For Si3Ge5 (Cm), the mean nearest-neighbour distance is to be brought to 2.4071 Å, within 0.0007 Å, by varying the biaxial strain in the (001) plane. Calculations with Tersoff in LAMMPS supply the values. Calculations are available only at 0, +0.5, +1 and +1.5 %.

Run one is made at 0 % and gives 2.3977 Å. The value so far is too low. Since stretching a crystal usually moves its atoms apart, the next setting is +1 %. It gives 2.4072 Å.

With the target at 2.4071 Å, the result falls within the tolerance. The search therefore stops. Interpolation between the runs gives about +0.989 % for a value of exactly 2.4071 Å.